**How I picked one of the crystals that contain lanthanum for its Young's modulus**

Here the goal is a Young's modulus of 173 GPa, to within 4 GPa, among 12 crystals that contain lanthanum. I did the calculations one by one with SevenNet-l3i5 in SevenNet. From earlier calculations I already had the volume per atom of each candidate:

```
candidate   structure  volume per atom (Å³)
LaNiPt4          Cmmm                18.188
LaScAu2O4        C2/m                16.947
La2MnFeSi2      P-4m2                19.831
La4B2N2O3          Cm                14.566
KLaIrO4          I4mm                14.275
LiLaTi2O6      P4/mmm                11.852
LaNbSi2O8       I-4m2                12.139
LaYNb2O8           C2                13.576
LaYAl6          P-6m2                21.046
LaSc2S3          Immm                20.284
LaYSi2O7         C2/m                14.121
La2ScGaO6        C2/m                12.844
```

In earlier results for crystals that contain lanthanum, the ones with a larger volume per atom mostly had a lower Young's modulus, which is what I used here.

1. The first candidate is LaYSi2O7, and its Young's modulus comes out as 104 GPa.
2. To bring the value up, LiLaTi2O6 is chosen for its smaller volume per atom (11.852 Å³). Result: 211 GPa.
3. The straight line through the last two points hits the target around a volume per atom of 12.658 Å³. La2ScGaO6 is closest among the rest, with 12.844 Å³, and gives 173 GPa.

La2ScGaO6 meets the target with 173 GPa, after three runs.